**Determination of the number of layers at which MgCl2 (CdI2 type) attains a prescribed ionisation energy**

It is asked at which number of layers the ionisation energy of MgCl2 (CdI2 type) reaches 8.306 eV, within 0.009 eV. The question is answered by calculations with rVV10 in Quantum ESPRESSO 7.5. All calculations were performed on structures that had been relaxed with PBE+D3(BJ) beforehand. The settings open to calculation are restricted to 1, 2, 3 and 4 layers.

The search is begun at 3 layers, where 8.174 eV is obtained. This value is too low. Since a single run does not show in which direction to proceed, a second run is made at 2 layers. It gives 8.275 eV. A further step in the same direction is needed, and the run at 1 layer gives 8.303 eV. With this result the target of 8.306 eV is reached within the tolerance, and the search is ended.